## Search for a target volume per atom among crystals that contain cobalt

The aim is to find, among 11 crystals that contain cobalt, one with a volume per atom of 13.37 Å³ to within 0.40 Å³. Candidates are calculated one after another using PBE in VASP. Each candidate's mean atomic mass, known beforehand, is given in the following table.

```json
[
  {"candidate": "Sc3CoRh4C2", "structure": "P4/mbm", "mean atomic mass (u)": 63},
  {"candidate": "Co21W2B6", "structure": "Fm-3m", "mean atomic mass (u)": 58},
  {"candidate": "Co3Ag", "structure": "P6_3/mmc", "mean atomic mass (u)": 71},
  {"candidate": "Co2MoB3", "structure": "Pmc2_1", "mean atomic mass (u)": 41},
  {"candidate": "Cr3Co3IrC7", "structure": "Cmcm", "mean atomic mass (u)": 44},
  {"candidate": "CoCuSe2", "structure": "P3m1", "mean atomic mass (u)": 70},
  {"candidate": "CaCo2Ge2", "structure": "I4/mmm", "mean atomic mass (u)": 61},
  {"candidate": "NdIn3Co", "structure": "Pnma", "mean atomic mass (u)": 110},
  {"candidate": "MnFeCoSi", "structure": "I-4", "mean atomic mass (u)": 49},
  {"candidate": "CoRh7Ru6", "structure": "P3m1", "mean atomic mass (u)": 99},
  {"candidate": "Tb2CoGe3", "structure": "P6/mmm", "mean atomic mass (u)": 99}
]
```

Among crystals that contain cobalt, a higher mean atomic mass has mostly gone with a larger volume per atom in earlier results. The choice of candidate follows this.

The search starts with Co3Ag, whose volume per atom is found to be 12.67 Å³.

This is too low, so a crystal with a higher mean atomic mass comes next: CoRh7Ru6, whose mean atomic mass is 99 u. It gives 13.73 Å³.

In total two runs were needed to find the crystal that was looked for.